Goal: find the biaxial strain in the (110) plane at which the density of GaAs (zinc blende) reaches 5.32 g/cm³, within 0.01 g/cm³. Calculations with bond-order in LAMMPS 22 Jul 2025 answer this. The settings open to us are limited to -1.5, -0.75, 0, +0.75 and +1.5 %.

The first run, at 0 %, gives 5.29 g/cm³. Stretching a crystal usually lowers its density. With the current value too low, that points to -0.75 %, which gives 5.34 g/cm³. No setting meets the target of 5.32 g/cm³. The results of -0.75 % and 0 %, neighbouring settings, lie on either side of it, but neither is within the tolerance. Closest is -0.75 %, with 5.34 g/cm³. A straight line between the two results reaches 5.32 g/cm³ at about -0.45 %.